### Screening of crystals of four elements for a chosen maximum zone-centre phonon frequency without LO shift

Among 8 crystals of four elements, one with a maximum zone-centre phonon frequency without LO shift of 278 cm⁻¹ to within 20 cm⁻¹ was sought. Candidates were calculated one at a time with PET-OMat-S in UPET. Below, the candidates are listed together with their mean atomic mass, which is known beforehand.

| candidate | structure | mean atomic mass (u) |
|---|---|---|
| NbAlAgRu | I-4m2 | 82 |
| HfNbV2O8 | P2 | 42 |
| Al5GaSb4P2 | Cm | 63 |
| V2Co3PtSi2 | Pm | 66 |
| ZnGeAsP | R3m | 61 |
| LaAlAu3Ge | P2/m | 138 |
| TiWSi2Ge2 | Amm2 | 72 |
| Ti2NbMoC4 | R3m | 42 |

Among crystals of four elements, a higher mean atomic mass has mostly gone with a lower maximum zone-centre phonon frequency without LO shift in earlier results, and the choice of candidates follows this trend. The search opens with V2Co3PtSi2, whose maximum zone-centre phonon frequency without LO shift comes out at 361 cm⁻¹. The value lies above the target. The search therefore moves to NbAlAgRu, whose mean atomic mass of 82 u is higher, and obtains 278 cm⁻¹. This matches 278 cm⁻¹ within the tolerance, and the search ends with this crystal.